I ask which of 11 films with (11-20) faces has a maximum atomic spin moment of 2.032 μB, within 0.070 μB, and calculate the maximum atomic spin moment for one candidate at a time with PBEsol in Quantum ESPRESSO 7.5. From earlier calculations, the candidates have the mean nearest-neighbour distances shown here.

```
candidate        crystal structure                    film  mean nearest-neighbour distance (Å)
Fe2AsI(11-20)                P-6m2                   5.6 Å                               2.3555
CrPtTe2(11-20)               P-3m1                   6.2 Å                               2.6703
FePt(11-20)                   R-3m                   6.7 Å                               2.5651
Co2NiCu3(11-20)                  –  7 Å, Ni at the surface                               2.3741
MgNiO2(11-20)                 R-3m                   8.9 Å                               2.0203
Al3Co(11-20)                  R-3m                   5.6 Å                               2.4543
MnNiTe2(11-20)                R-3m                   5.7 Å                               2.5850
CoRh(11-20)                   R-3m                   6.5 Å                               2.4627
FePd(11-20)                   R-3m                   6.7 Å                               2.5426
FeCu(11-20)                   R-3m                   4.9 Å                               2.3779
CoPd(11-20)                   R-3m                   6.6 Å                               2.4715
```

Among films with (11-20) faces, a larger mean nearest-neighbour distance has mostly gone with a larger maximum atomic spin moment in earlier results. I let this guide which candidate to try.

The first candidate is FePt(11-20), and its maximum atomic spin moment comes out as 3.077 μB. That is too high, so I turn to a crystal with a smaller mean nearest-neighbour distance: Co2NiCu3(11-20), whose mean nearest-neighbour distance is 2.3741 Å. It gives 1.673 μB. A linear estimate from the last two results places the target near a mean nearest-neighbour distance of 2.4229 Å. The closest remaining candidate is Al3Co(11-20) (2.4543 Å). It gives 1.076 μB. This goes against the rule: Al3Co(11-20) lies further from the target than before. So mean nearest-neighbour distance alone does not settle the matter, and I continue. To bring the value up I take FePd(11-20), whose mean nearest-neighbour distance of 2.5426 Å is larger. It yields 3.048 μB. A straight line through the last two results puts the target at a mean nearest-neighbour distance of about 2.4971 Å. Of the candidates left, CoPd(11-20) comes nearest with 2.4715 Å, and it gives 2.038 μB. So this is the crystal the search was meant to find.